The aim is to find the biaxial strain in the (001) plane that brings the minimum direct gap of MgZnCd2Te4 (Cm) to 2.328 eV within 0.010 eV, using PBE0@PBE calculations performed in GPAW. Before these calculations, all structures were relaxed with PBE. The available runs are restricted to the settings -2, -1, 0, +1 and +2 %.

Starting at 0 %, the calculation returns 2.420 eV. The result lies above the target. To establish the direction, a second calculation is carried out at +2 %, which yields 2.230 eV. A linear estimate from the last two runs places the target near +1.0 %. The closest setting available, +1 %, yields 2.327 eV. This meets the target within the tolerance, and the search is concluded.